The aim is to find, among 10 crystals of space group P-3m1, a crystal with a longitudinal speed of sound of 6.26 km/s, to within 0.20 km/s. Each candidate is calculated in turn with PET-MAD-S 1.6 in UPET 0.3.1.

For each candidate, the volume per atom is already known from earlier calculations:

```
candidate  volume per atom (Å³)
BaCd2As2                   27.7
La2YCd3                    28.7
Ti6CN5                      9.7
Be2PbP2                    17.1
Ti2NbN3                     9.9
Ba3SeS2                    34.2
Sc2AlRu3                   15.3
Nb4Al2CN                   14.3
KAgI2                      35.2
TiAl5                      16.2
```

Guide for the choice: in earlier results for crystals of space group P-3m1, crystals with a larger volume per atom have mostly had a lower longitudinal speed of sound. The search begins with BaCd2As2, with a longitudinal speed of sound of 3.72 km/s. The result is below the target. Next is Be2PbP2, whose volume per atom is smaller at 17.1 Å³. It gives 4.69 km/s. Since the value falls short, I move to a smaller volume per atom and choose Ti2NbN3 (9.9 Å³). The result is 8.28 km/s. A straight line through the last two results puts the target at a volume per atom of about 14.0 Å³. Of those left, Nb4Al2CN comes nearest (14.3 Å³), and it gives 7.09 km/s. A linear estimate places the target at about 17.4 Å³ in volume per atom. Among the remaining crystals, TiAl5 (16.2 Å³) is nearest. Its result is 6.16 km/s. This crystal meets the target, which ends the search after five runs.